Identifying a crystal with a required Debye temperature among crystals that contain cobalt

We sought, among 11 crystals that contain cobalt, a crystal with a Debye temperature of 402 K, within 5 K. The Debye temperature was calculated for one candidate at a time with SevenNet-l3i5 in SevenNet 0.13.0. The following table lists, for each candidate, the volume per atom established in earlier calculations.

```
candidate   structure  volume per atom (Å³)
CoNiB2         P2_1/m                   7.9
CoRh             Imma                  12.5
InCoAu2          P3m1                  17.2
TiTaCo6         P-6m2                  11.9
CoRhIr2          C2/m                  13.7
Mn2CoPd        P4/mmm                  13.5
TiTaAl5Co      P4/mmm                  15.2
CoNiPt2Si4         Pm                  13.6
Mn3Co2Pt5        P2/m                  14.1
Co2RhRu          P3m1                  12.7
CoCu          WC type                  11.4
```

For crystals that contain cobalt, earlier calculations indicate that the Debye temperature is mostly lower where the volume per atom is larger. This relation informed the order in which candidates were examined.

The first calculation, for Mn2CoPd, yields a Debye temperature of 379 K.

The result is under the target, so we moved to Co2RhRu, a crystal with a smaller volume per atom (12.7 Å³). Its value is 395 K.

From the last two results, a linear estimate gives a volume per atom of approximately 12.3 Å³. Among the candidates not yet calculated, CoRh (12.5 Å³) is nearest, and its value is 405 K.

The search thus ends with this crystal, whose value agrees with the target of 402 K within the tolerance.